## The minimum direct gap of Al4SeC2S (I-4) as a function of shear strain between [100] and [001]

We search for the shear strain between [100] and [001] that brings the minimum direct gap of Al4SeC2S (I-4) to 1.269 eV within 0.009 eV, using TM in VASP. Runs are available at 0, +1.8, +3.6 and +5.4 % and at no other setting.

The search begins at 0 %, which gives 1.458 eV.

The opening run at the edge of the range returns a value above the target. That leaves settings on one side only, and +1.8 % comes next, with a result of 1.424 eV.

Still short of the target, we push on in the same direction to +3.6 %, which gives 1.354 eV.

A straight line through the last two runs reaches the target at about +5.8 %. The nearest available setting, +5.4 %, gives 1.272 eV.

The value is close enough to the target, so the search concludes after four runs.

The following table records all runs of this study in the sequence in which we perform them.

| strain (%) | minimum direct gap (eV) |
|---|---|
| 0 | 1.458 |
| 1.8 | 1.424 |
| 3.6 | 1.354 |
| 5.4 | 1.272 |